The search seeks, among 16 films with (11-20) faces, one with a surface energy of 0.465 J/m² to within 0.060 J/m², calculating each candidate in turn with PET-OMat-S in UPET. Earlier calculations give the following mean nearest-neighbour distances for the candidates.

| candidate | crystal structure | film | mean nearest-neighbour distance (Å) |
|---|---|---|---|
| CsMgCl3(11-20) | P6_3/mmc | 7.5 Å | 2.696 |
| Ga3Sb2As(11-20) | P3m1 | 6.4 Å | 2.583 |
| TiTaSi2(11-20) | R-3m | 7.1 Å | 2.510 |
| MoSiC2(11-20) | R3m | 7.8 Å | 1.885 |
| PdPtSi4(11-20) | R-3m | 8.7 Å | 2.497 |
| Ga4CdAs4S(11-20) | R3m | 6.0 Å | 2.445 |
| KNaCl2(11-20) | R-3m | 10.6 Å | 2.855 |
| Mg4SiGe(11-20) | R-3m | 6.8 Å | 2.721 |
| Sr2N(11-20) | R-3m | 7.6 Å | 2.389 |
| NiPtSi(11-20) | P3m1 | 3.9 Å | 2.300 |
| KGdO2(11-20) | R-3m | 7.0 Å | 2.322 |
| VMnBi2(11-20) | P-3m1 | 4.2 Å | 2.815 |
| Ti2SeS(11-20) | P-6m2 | 6.6 Å | 2.416 |
| AlBPN(11-20) | P3m1 | 9.5 Å | 1.726 |
| MgGeN2(11-20) | R3m | 8.0 Å | 1.873 |
| MoC(11-20) | WC type | 8.8 Å | 2.120 |

Earlier results for films with (11-20) faces show that those with a larger mean nearest-neighbour distance mostly have a lower surface energy, which guides the choice of candidates. The first candidate, AlBPN(11-20), gives a surface energy of 1.226 J/m². The value is too high. MoC(11-20) is calculated next, because its mean nearest-neighbour distance of 2.120 Å is larger. The result is 3.444 J/m². Against the rule of thumb, MoC(11-20) lies further from the target, a sign that mean nearest-neighbour distance is not all that counts. To lower the result, KNaCl2(11-20), with a larger mean nearest-neighbour distance of 2.855 Å, is calculated next: 0.247 J/m². A straight line through the last two results puts the target at a mean nearest-neighbour distance of about 2.805 Å. Of those left, VMnBi2(11-20) comes nearest (2.815 Å) and gives 0.472 J/m². This crystal meets the criterion, and the search concludes after four runs.